We are given 12 crystals of three elements and wish to find one whose formation energy lies within 0.08 eV/atom of −1.95 eV/atom. The formation energy is computed for a single candidate at a time, with PBEsol in VASP 6.6.1. The following table lists the volume per atom of the candidates, as found in earlier calculations.

| candidate | structure | volume per atom (Å³) |
|---|---|---|
| Pt2SiGe | Pmma | 15.033 |
| Ta4SeS | P4mm | 17.398 |
| NiPdBi2 | P-3m1 | 20.517 |
| Cd3BiP | Pmm2 | 27.190 |
| Zn3Cd2S5 | R3m | 21.366 |
| AgHg4Pd4 | I4/mmm | 17.247 |
| Al6NiPt3 | P3m1 | 15.318 |
| TaInNi2 | Heusler | 14.185 |
| TaWO4 | I4_1md | 11.405 |
| AgAuHg2 | Pmm2 | 18.883 |
| AlPtMo6 | P-4m2 | 15.100 |
| ScTiN2 | P4/mmm | 10.205 |

Among crystals of three elements, a larger volume per atom has mostly gone with a higher formation energy in earlier results, and this guides which candidate to try. For the first candidate, TaInNi2, we obtain a formation energy of −0.21 eV/atom. That is too high, so we turn to a crystal with a smaller volume per atom: ScTiN2, whose volume per atom is 10.205 Å³. It gives −2.00 eV/atom. This is the crystal that meets the target of −1.95 eV/atom, and we stop after two runs.